Screening crystals of two elements by shear modulus

I wanted to find, among 13 crystals of two elements, one with a shear modulus of 13.01 GPa give or take 2.00 GPa. Each candidate was calculated in turn with SevenNet-0 in SevenNet.

From earlier calculations I already had the volume per atom of each candidate:

```json
[
  {"candidate": "Ni2Ru3", "structure": "P4/mmm", "volume per atom (Å³)": 12.77},
  {"candidate": "Li3P", "structure": "Fm-3m", "volume per atom (Å³)": 13.19},
  {"candidate": "SiO2", "structure": "Pna2_1", "volume per atom (Å³)": 15.60},
  {"candidate": "YIr", "structure": "CsCl type", "volume per atom (Å³)": 20.31},
  {"candidate": "NiS", "structure": "rock salt", "volume per atom (Å³)": 13.31},
  {"candidate": "GaRu3", "structure": "Cu3Au type", "volume per atom (Å³)": 13.96},
  {"candidate": "LiAg", "structure": "CsCl type", "volume per atom (Å³)": 16.14},
  {"candidate": "PdSb3", "structure": "Im-3", "volume per atom (Å³)": 27.03},
  {"candidate": "Cu4Ag5", "structure": "I4/mmm", "volume per atom (Å³)": 15.35},
  {"candidate": "ZrO2", "structure": "fluorite", "volume per atom (Å³)": 11.38},
  {"candidate": "TaAs", "structure": "I4_1md", "volume per atom (Å³)": 17.69},
  {"candidate": "Mn2Mo", "structure": "P6_3/mmc", "volume per atom (Å³)": 12.37},
  {"candidate": "NbO2", "structure": "rutile", "volume per atom (Å³)": 12.22}
]
```

Earlier results for crystals of two elements suggest that the shear modulus is mostly lower when the volume per atom is larger. That guided my choice. First I calculated TaAs and got 48.66 GPa. Since the value is too high, the next choice is PdSb3, whose volume per atom is larger at 27.03 Å³. The result is 12.26 GPa. That matches 13.01 GPa, so this is the crystal I was after, found in two runs.